# Screening films with (10-10) faces that contain palladium for a target surface energy

This search aimed to find, among 10 films with (10-10) faces that contain palladium, one whose surface energy came within 0.040 J/m² of 1.832 J/m². Each candidate was calculated in turn with PBE using VASP. The mean nearest-neighbour distance of each candidate was already known from earlier calculations and is listed below.

```
candidate       crystal structure    film  mean nearest-neighbour distance (Å)
NiPd(10-10)                  R-3m   5.4 Å                                 2.52
PdSb(10-10)             NiAs type  14.3 Å                                 2.74
AuPdSn2(10-10)              P-3m1  11.0 Å                                 2.76
Co2Pd(10-10)             P6_3/mmc  10.9 Å                                 2.43
FePd(10-10)                  R-3m   4.7 Å                                 2.49
TiPdGe(10-10)               P-62m   9.6 Å                                 2.57
CoPd(10-10)                  R-3m   4.6 Å                                 2.45
PdBi(10-10)             NiAs type  11.2 Å                                 2.83
Pd(10-10)                     hcp  19.2 Å                                 2.74
Ni2Pd(10-10)            CdI2 type   9.1 Å                                 2.46
```

Among films with (10-10) faces that contain palladium, earlier results had shown that a larger mean nearest-neighbour distance was mostly accompanied by a lower surface energy. I used this to choose the next candidate. The search began with PdSb(10-10), which gave 0.640 J/m². This was too low, so a crystal with a smaller mean nearest-neighbour distance was tried next: Co2Pd(10-10), with a mean nearest-neighbour distance of 2.43 Å. It gave 1.847 J/m². This was the crystal that had been sought, and the search ended there.